Tuning the minimum direct gap of Al2SbP (R3m) by biaxial strain in the (0001) plane

Using VASP with TASK, the search determines the biaxial strain in the (0001) plane at which the minimum direct gap of Al2SbP (R3m) equals 1.66 eV, within a tolerance of 0.01 eV. A prior relaxation with r2SCAN provided the crystal structures on which these calculations are based. Calculations are limited to a fixed set of settings, namely -1.2, 0, +1.2 and +2.4 %.

At 0 %, the starting point, the result is 1.74 eV. Because the result is too high and one run cannot tell which way to go, +2.4 % is tried as a second setting, giving 1.59 eV.

The linear estimate from the last two runs is about +1.3 %. Taking the nearest available setting, +1.2 %, the calculation gives 1.67 eV. The value is close enough to the target, and the workflow ends the search at this point.